Which of 12 films with (11-20) faces has an electron affinity of 4.102 eV, within 0.040 eV? To find out, the electron affinity is calculated with PBE in VASP 6.6.1, one candidate at a time.

Previous calculations supply the starting point here, namely the band gap of each candidate:

```
candidate            crystal structure                    film  band gap (eV)
ZnO(11-20)                    wurtzite                   6.6 Å            1.4
GaAs(11-20)                   wurtzite                   4.1 Å            1.8
ZnBeO2(11-20)                     P3m1                   7.4 Å            2.4
AgInTe2(11-20)                     R3m                   9.3 Å            0.6
MgCdTe2(11-20)                     R3m                  11.6 Å            1.7
Al4Ga6Sb5As5(11-20)                  –  9 Å, As at the surface            0.7
KBiO3(11-20)                      R-3c                   6.0 Å            0.2
AlInP2(11-20)                      R3m                   4.1 Å            2.1
MgZn3O4(11-20)                    P3m1                   4.9 Å            1.9
Al2Ga3As4P(11-20)                  R3m                   8.1 Å            1.2
Zn5Te2Se2S(11-20)                  R3m                   8.3 Å            1.7
LuYSe2F2(11-20)                   R-3m                   4.0 Å            2.7
```

For films with (11-20) faces, previous calculations show that those with a larger band gap usually have a smaller electron affinity, and the search makes use of this trend.

To start with, AgInTe2(11-20) is calculated and gives 4.437 eV. Being too high, the result points towards a larger band gap, so Al2Ga3As4P(11-20) is tried next. Its band gap is 1.2 eV, and it yields 4.048 eV. Being too low, the result points towards a smaller band gap, so Al4Ga6Sb5As5(11-20) is tried next. Its band gap is 0.7 eV, and it yields 4.113 eV. Al4Ga6Sb5As5(11-20) meets the target with 4.113 eV, after three runs.